We sought the biaxial strain in the (001) plane at which the volume per atom of Sc2GeTe2Se2 (Imm2) reaches 24.092 Å³, within 0.060 Å³, using LDA calculations in GPAW. Within this study, runs can be made at -3, -2, -1 and 0 % and at no other setting.

Our initial setting of 0 % gives 24.542 Å³. At this stage the result was too high. It is known that stretching a crystal usually gives it more volume, so −1 % was chosen next, giving 24.108 Å³. The result agrees with the target of 24.092 Å³ within the tolerance, so the search stopped here.